The goal is a strain normal to the plane of -0.42 % for Na3P (P6_3/mmc), within 0.04 %, by adjusting the biaxial strain in the (0001) plane. The runs below were done with PET-MAD-S 1.6 in UPET. Runs can be set up at -2, -1, +1 and +2 %, but not at any setting other than these.

I started at -1 %, which gives 0.21 %. Here it helps to recall that a crystal that is stretched in a plane usually gets thinner across it. The value is currently too high, so the next run uses +1 % and gives -0.21 %. A linear estimate based on the last two runs suggests +2.0 %. The closest setting is +2 %, and the calculation there gives -0.42 %. This result is close enough to -0.42 %, and the search ends after three runs.